The task was to find the share of Hf replaced by W that brought the volume per atom of HfO2 (P2_1/c) to 10.73 Å³, within 0.08 Å³. Calculations were done with PBE in the unnamed plane-wave code. The search was limited to the settings for which runs were possible, namely 0, 25, 50, 75 and 100 %.

At 50 %, the first result was 11.18 Å³. Too high, with no direction known from one run: the next run was at 100 % and gave 10.19 Å³. A straight line through the last two runs reached the target at about 73 %. The nearest available setting was 75 %, which gave 10.76 Å³. This was within the tolerance, and the search ended after three runs.